**Finding a wanted density among crystals of three elements**

The task is to find, among 10 crystals of three elements, one with a density of 1.7 g/cm³, to within 0.2 g/cm³. Each candidate needs its own MACE-MPA-0 calculation in MACE. Here is the known mean atomic mass of each candidate.

```
candidate          mean atomic mass (u)
Ta3Nb2C5 (C2/m)                    78.9
NbV2Si6 (C222)                     40.4
ZnBeS2 (P-4m2)                     34.6
MnCo2Ni5 (Cmmm)                    58.3
LiInO2 (I4_1/amd)                  38.4
MnAl2Ni3 (I4/mmm)                  47.5
ZnAg2O2 (P2_1/c)                   62.6
ZrHfZn2 (P4mm)                    100.1
Li3NbS4 (P-43m)                    30.2
TiMoGe4 (P2/c)                     72.4
```

The choice follows a trend from earlier results for crystals of three elements. Where the mean atomic mass is higher, the density is mostly higher as well.

You start with NbV2Si6, which gives 5.0 g/cm³.

That is too high, so the next candidate has a lower mean atomic mass: Li3NbS4, with 30.2 u. It gives 1.7 g/cm³.

The value is close enough to 1.7 g/cm³, so this crystal is the answer.